### Tuning the lattice parameter a of C11F7 (C2/m) by pressure

The question is which pressure brings the lattice parameter a of C11F7 (C2/m) to 8.50 Å, with a tolerance of 0.04 Å. It is answered with PET-OMAD-S+D3(BJ) calculations in UPET. No runs can be made at settings other than 0, 2, 4 and 8 GPa.

Starting at 4 GPa, the result is 8.58 Å.

The value so far is too high. Since pressure usually shortens the lattice parameters, the next setting is 8 GPa, which gives 8.39 Å.

None of the available settings reaches 8.50 Å within the tolerance. The target lies between the results of the adjacent settings 4 GPa and 8 GPa, and 4 GPa is the closer of the two at 8.58 Å. Linear interpolation gives an estimate of about 5.7 GPa.